## LiMo3S6 (P-3m1): reaching a target volume per atom by varying the pressure

Our aim is a volume per atom of 15.5 Å³ for LiMo3S6 (P-3m1), within 0.1 Å³, by choosing the pressure. We find the right setting through PBE+D3(BJ) calculations done with VASP. The settings open to us are limited to 0, 1.5, 3 and 4.5 GPa, so only these can be considered.

A first run at 0 GPa gives a value of 15.9 Å³.

The result is too high. Physics helps with the next choice here: pressure lowers the volume per atom. Following this, we move to 3 GPa, which gives 15.2 Å³.

If we draw a straight line through the last two results, it meets the target near 1.7 GPa. We therefore run at 1.5 GPa, the closest available setting, and obtain 15.5 Å³.

With this, the target of 15.5 Å³ is met within the tolerance, and we stop.